**Looking for the share of Ga replaced by Al that gives Ga2HgSe2 (R-3m) the wanted lattice parameter c**

This search looks for the share of Ga replaced by Al that brings the lattice parameter c of Ga2HgSe2 (R-3m) to 11.059 Å (tolerance 0.020 Å). Calculations use PBEsol in VASP 6.6.1. The available settings are limited to 0, 25, 50, 75 and 100 %, and the answer must be sought among these.

We started at 100 % and got 11.398 Å. Since the first run already used an extreme setting and its value was too high, the search can only move one way. 75 % is next and gives 11.316 Å.

The last step went the right way but not far enough, so we went on to 50 %. It gives 11.226 Å. Going by a linear estimate, about 4 %. The nearest setting is 0 %, giving 11.068 Å. Close enough to 11.059 Å, so we're done.